Screening films with (11-20) faces by surface energy

Which of 9 films with (11-20) faces has a surface energy of 1.96 J/m², within 0.06 J/m²? The surface energy was calculated with PET-OMAD-S+D3(BJ) in UPET, one candidate at a time.

Previous calculations already provide the mean nearest-neighbour distance for all candidates. They are collected in the table.

| candidate | crystal structure | film | mean nearest-neighbour distance (Å) |
|---|---|---|---|
| GaInN2(11-20) | R-3m | 6.3 Å | 2.0180 |
| Cd2PI(11-20) | P3m1 | 4.3 Å | 2.5329 |
| AlGa2P3(11-20) | P3m1 | 7.8 Å | 2.3177 |
| GaP(11-20) | wurtzite | 3.8 Å | 2.2856 |
| Ga2InAs2P(11-20) | P3m1 | 6.1 Å | 2.4117 |
| Hg5Te2Se2S(11-20) | R3m | 4.4 Å | 2.5882 |
| Ga5AsP4(11-20) | R3m | 5.8 Å | 2.3305 |
| Al3Ga2As3P2(11-20) | R3m | 5.9 Å | 2.3787 |
| AlGaInN3(11-20) | P3m1 | 4.9 Å | 1.8834 |

Earlier data on films with (11-20) faces point the way here. Those with a larger mean nearest-neighbour distance mostly show a lower surface energy.

The search begins with Cd2PI(11-20), which gives 0.42 J/m².

The value falls short, which points to a crystal with a smaller mean nearest-neighbour distance. Next is GaInN2(11-20) (2.0180 Å), giving 1.99 J/m².

That matches the target of 1.96 J/m², and the search ends with this crystal.